Search among films that contain bismuth for a target ionisation energy

To find which of 13 films that contain bismuth reaches an ionisation energy of 3.51 eV within 0.08 eV, we ran PBE calculations in GPAW 26.7.0, one candidate at a time.

Earlier calculations had given the band gap for every candidate, as shown in the following table.

| candidate | crystal structure | film | band gap (eV) |
|---|---|---|---|
| LuYBiAs(11-20) | R3m | 4.2 Å | 0.70 |
| Sr2AgAuBi2(11-20) | P-6m2 | 9.8 Å | 0.28 |
| GaInBi2(11-20) | P3m1 | 9.4 Å | 0.46 |
| Bi2Se3(100) | Pnma | 5.8 Å | 1.02 |
| Sr3Ca6BiSb2P3(110) | – | 9 Å, Sb at the surface | 0.34 |
| BiAsO4(001) | I4_1/a | 8.9 Å | 2.51 |
| NaBiO2(001) | C2/c | 9.6 Å | 1.90 |
| TlBiSeS(100) | C2/m | 22.6 Å | 0.63 |
| AlGaBiAs(11-20) | R3m | 4.3 Å | 1.33 |
| BaCd2BiSb(11-20) | P3m1 | 4.9 Å | 1.09 |
| Bi2SeO2(101) | I4/mmm | 11.2 Å | 1.31 |
| InBiO3(100) | Pnma | 12.2 Å | 1.95 |
| Li2ScBiS4(010) | C2/m | 3.8 Å | 2.86 |

Earlier results for films that contain bismuth showed that those with a larger band gap mostly have a higher ionisation energy. This guided the choice of candidates.

For Bi2Se3(100), the first candidate, the result was 5.51 eV.

Too high. The next candidate, Sr3Ca6BiSb2P3(110), had a smaller band gap of 0.34 eV and came out at 3.55 eV.

This was the crystal we were looking for, so the search ended after two runs.